Strain along [1-100] under uniaxial stress and the transverse strain of CaSi2 (R-3m)

The strain along [1-100] under uniaxial stress is sought at which the transverse strain of CaSi2 (R-3m) comes to -0.3 %, to within 0.1 %. Runs use PET-OMat-S with UPET. The entries for this crystal cover -2.4, -1.2, +1.2 and +2.4 % and no other settings.

The first run, at -2.4 %, gives 0.5 %. The value so far is too high. Since a crystal that is stretched in one direction usually shrinks across it, the next run uses -1.2 %, which gives 0.2 %. Drawing a straight line through the last two runs puts the target near +0.8 %. The closest available setting is +1.2 %, which gives -0.2 %. This value is close enough to -0.3 %, so no further runs are needed. Total: three runs.